Volume per atom among crystals of four elements

Among 16 crystals of four elements, the target is a volume per atom of 27.13 Å³ to within 0.60 Å³. Calculations use r2SCAN+D3(BJ)-ATM in the unnamed code and treat one candidate at a time. The mean atomic mass of each candidate, known beforehand, is listed here.

```
candidate   structure  mean atomic mass (u)
Al2In2AsP3       Fmm2                 56.43
CdBiClO2       P2_1/m                 77.77
TiV2RuO8         Imm2                 31.57
MgZnSnO4         Imma                 38.91
MgZn2Cd3O6       P31m                 49.02
CdSnAsP           R3m                 84.25
AlGa2As2P        P3m1                 57.87
MgZn3Cd2O6         Cm                 45.10
Ga3InAsN3        Amm2                 55.12
Al2GaIn2N5        R3m                 42.34
BaCaTi2O6      P4/mmm                 36.91
ZrTiN2O          I4mm                 36.62
LiTaTeO6         Imma                 45.72
LaAgSO           P3m1                 73.71
Zr3Mo3C2N4      P-3m1                 53.46
Ga2In2Se3S       P3m1                 79.76
```

Earlier results show a trend for crystals of four elements. Those whose mean atomic mass is higher mostly have a larger volume per atom, and this guides the selection.

Candidate 1, ZrTiN2O, yields 15.83 Å³. Since the value is below the target, the next candidate has a higher mean atomic mass: LaAgSO at 73.71 u, giving 21.94 Å³. Too low. Next is CdSnAsP, whose mean atomic mass is higher at 84.25 u. Result: 26.80 Å³. With this result the crystal in question is found, after three runs.